Goal: which of 14 crystals that contain magnesium has a formation energy of -0.4742 eV/atom, within 0.1000 eV/atom? Formation energy calculated one candidate at a time, with MACE-MPA-0 in MACE. Known from earlier runs: the mean nearest-neighbour distance of each candidate. See the table.

| candidate | structure | mean nearest-neighbour distance (Å) |
|---|---|---|
| MgZn3O4 | Cmc2_1 | 1.9934 |
| MgZn3S4 | Pm | 2.3672 |
| MgZn2SnO4 | Pm | 2.0248 |
| MgHfO3 | Cmce | 2.0794 |
| Na6MgO4 | P6_3mc | 2.1967 |
| MgCdO2 | Pm | 2.0444 |
| Mg2Cd2SeS3 | Amm2 | 2.5195 |
| MgSc2Al2CdO8 | Pm | 1.9576 |
| Mg2ZnPd | Heusler | 2.7902 |
| MgSnSeC | Amm2 | 2.2851 |
| MgAl2O4 | Cmcm | 1.9205 |
| MgZn2P2 | P-3m1 | 2.5075 |
| MgTiIn2O6 | P4/mmm | 2.0523 |
| Mg3ZnCd2O6 | Pm | 2.0276 |

We pick using a trend seen before in crystals that contain magnesium. Those with a larger mean nearest-neighbour distance mostly have a higher formation energy. The trend is not assumed beyond crystals that contain magnesium.

First candidate: Mg3ZnCd2O6. Formation energy: -1.9914 eV/atom. Too low a result points to a larger mean nearest-neighbour distance, and MgZn3S4, at 2.3672 Å, is calculated next, yielding -0.9590 eV/atom. From the last two results, a straight line points to a mean nearest-neighbour distance of about 2.5267 Å. Ran Mg2Cd2SeS3 (2.5195 Å): -1.0020 eV/atom. Result for Mg2Cd2SeS3 went the wrong way. Mean nearest-neighbour distance alone does not decide it. Continuing. Under target, so larger mean nearest-neighbour distance next. Candidate Mg2ZnPd, mean nearest-neighbour distance 2.7902 Å. Result: -0.4266 eV/atom. This is the one. We stop here.